### Tuning the mean nearest-neighbour distance of Zr3Hf4N7 (R-3m) by shear strain between [0001] and [1-100]

The shear strain between [0001] and [1-100] required for Zr3Hf4N7 (R-3m) to have a mean nearest-neighbour distance of 2.2260 Å, within a tolerance of 0.0010 Å, is found through a series of PET-OMAD-S calculations in UPET 0.3.1. Runs can be carried out at 0, +1.5, +3 and +4.5 %, and at no other setting.

The opening run is made at 0 % and gives 2.2415 Å. The value from the first run, made at the end of the available range, is too high. The search accordingly moves to the settings that remain on one side, beginning with +1.5 %, which gives 2.2341 Å. By a linear estimate through the last two points, the target lies at about +3.1 %. The next run therefore uses +3 % and gives 2.2267 Å. This satisfies the tolerance, which concludes the search.